Which strain along [010] under uniaxial stress gives Zn4TeSe2S (Cm) a volume per atom of 22.623 Å³, allowing 0.030 Å³? The answer comes from calculations with PBEsol, run in Quantum ESPRESSO 7.5. Runs can only be done at -2.4, -1.2, 0, +1.2 and +2.4 %. Nothing in between is available.

We start at 0 % and obtain 22.823 Å³. The value so far is too high. Since stretching a crystal usually gives it more volume, the next run moves to -2.4 %, which gives 22.574 Å³. Since the results at -2.4 % and 0 % bracket the target, we try -1.2 %, which lies in between, and obtain 22.700 Å³. Settings -2.4 % and -1.2 % are neighbours, and their results enclose 22.623 Å³. Both miss the tolerance. The best available choice is -2.4 %, giving 22.574 Å³, while a straight line between the two results crosses the target at about -1.9 %.